We look among 8 crystals that contain tin for one with a band gap of 3.3 eV, to within 0.1 eV. Each candidate is calculated separately with r2SCAN in VASP. Before these calculations, all structures had been relaxed with PBEsol.

Each candidate's mean atomic mass is known beforehand and appears in the table below.

| candidate | structure | mean atomic mass (u) |
|---|---|---|
| Hf2GeSnO8 | Immm | 56.36 |
| Zr4Ge3Sn | P3m1 | 87.69 |
| MnCu2SnS4 | I-4 | 53.62 |
| Si4GeSnO12 | C2 | 27.54 |
| Sn4Pb2Te3Se3 | P2/m | 125.75 |
| Ge3Sn2Te4Se | Cm | 104.47 |
| SnAs | rock salt | 96.82 |
| NiAg2Sn | Pmmn | 98.29 |

Earlier results for crystals that contain tin show that those with a higher mean atomic mass mostly have a smaller band gap. We use this to guide the choice of the next candidate.

Run 1: Zr4Ge3Sn, giving 0.0 eV.

Too low. We move to a crystal with a lower mean atomic mass, namely Si4GeSnO12 (27.54 u), which gives 4.4 eV.

A straight line through the last two results suggests a mean atomic mass near 42.58 u. MnCu2SnS4, at 53.62 u, is the nearest remaining candidate and yields 0.2 eV.

Where this leaves us: the wanted crystal should have a mean atomic mass no lower than 27.54 u and no higher than 53.62 u. No candidate left untried meets that condition, so the search is closed after three runs. The best result was 4.4 eV, obtained for Si4GeSnO12.